Finding the share of Pb replaced by Sn that gives CsPbBr3 (cubic perovskite) a chosen volume per atom

Which share of Pb replaced by Sn gives CsPbBr3 (cubic perovskite) a volume per atom of 41.88 Å³, within 0.10 Å³? Calculations with r2SCAN, carried out in the unnamed plane-wave code, settle this. Calculations are available only at 0, 33.3, 66.7 and 100 %.

The initial run is made at 100 % and gives 39.54 Å³. The first run used an extreme setting, and its value was too low. Only settings on one side therefore remain. The next run uses 33.3 %. It gives 41.09 Å³. The last step went the right way but not far enough. The next run is at 0 %, further on. It gives 41.84 Å³. This meets the target of 41.88 Å³ within the tolerance. Three runs were needed in total.